Finding the biaxial strain in the (10-10) plane that gives Mg2TiSnO6 (R3) a target effective hole mass

Using PBEsol in VASP 6.6.1, I searched for the biaxial strain in the (10-10) plane that gives Mg2TiSnO6 (R3) an effective hole mass of 1.789 mₑ, within 0.007 mₑ. My calculations cover -3.6, -2.4, -1.2 and 0 % and nothing else.

I start at 0 %, which gives 1.727 mₑ. The first run uses the setting at one end of the range and gives a value that is too low. Only settings on one side remain, so −1.2 % comes next. It gives 1.764 mₑ. The last two runs, joined by a straight line, point to about −2.0 %. I take −2.4 % as the nearest setting and obtain 1.792 mₑ. This result is within the tolerance, which ends the search after three runs.